We sought, among 15 crystals that contain zirconium, one with a volume per atom of 12.031 Å³, within 0.300 Å³. The volume per atom was calculated for one candidate at a time, using HSEsol in the unnamed plane-wave code.

The table below lists the known mean atomic mass of each candidate.

```
candidate    structure  mean atomic mass (u)
Zr4CN2           I-4m2                 57.85
Zr3Al3PdIr2      P-62m                 93.94
Zr2CN             Pnnm                 52.12
ZrNbC2           P-3m1                 52.04
ZrTaC2           P-3m1                 74.05
Zr2N         CdI2 type                 65.48
Zr2S          P6_3/mmc                 71.50
ZrCo         CsCl type                 75.08
Zr3Al3PdRh2      P-62m                 74.10
Zr2C         CdI2 type                 64.82
Zr2C              R-3m                 64.82
Zr3Al3Ag2Pd      P-62m                 75.20
Zr2Nb2CN3         P4mm                 52.79
ZrSiO4        I4_1/amd                 30.55
Zr2AlSi2          Immm                 53.12
```

Guided by earlier results for crystals that contain zirconium, candidates were chosen on the basis that a higher mean atomic mass mostly goes with a larger volume per atom among them. With Zr3Al3PdIr2 as the first candidate, the volume per atom is 16.954 Å³. With the value above the target, we turned to Zr2N, whose mean atomic mass is lower at 65.48 u, giving 16.005 Å³. Next, ZrNbC2 was chosen for its lower mean atomic mass of 52.04 u, since the previous value was too high. It yields 11.730 Å³. Assuming a linear relation between the last two points, the target corresponds to a mean atomic mass of roughly 52.99 u. Among the candidates left, Zr2AlSi2 is closest at 53.12 u, and it yields 16.773 Å³. Being too high, the value calls for a lower mean atomic mass. For Zr2CN, with 52.12 u, the result is 12.187 Å³. With this result within the tolerance, the crystal meets the target of 12.031 Å³, and no further candidates were examined.